Target density within crystals of space group R-3m: candidate search

Sought is the crystal among 11 crystals of space group R-3m with a density of 1.935 g/cm³, within 0.100 g/cm³. The density is calculated one candidate at a time with PET-MAD-S 1.6+D3(BJ) in UPET. The candidates are listed with their known mean atomic mass.

| candidate | mean atomic mass (u) |
|---|---|
| Sc2Al2GaN5 | 28.4 |
| LiBiF4 | 48.7 |
| ZrNCl | 46.9 |
| KSbS2 | 56.2 |
| B6As | 20.0 |
| B6P | 13.7 |
| B6Sb | 26.7 |
| KYF4 | 34.0 |
| Li5NCl2 | 15.0 |
| BTe | 69.2 |
| RbYF4 | 41.7 |

The choice is guided by a trend seen in earlier results for crystals of space group R-3m: the mean atomic mass and the density mostly rise together.

A density of 5.692 g/cm³ is obtained for BTe, the first candidate. This is too high, so a crystal with a lower mean atomic mass is taken next: Li5NCl2, with 15.0 u. It gives 1.889 g/cm³. With two runs made in total, this crystal is identified as the one sought.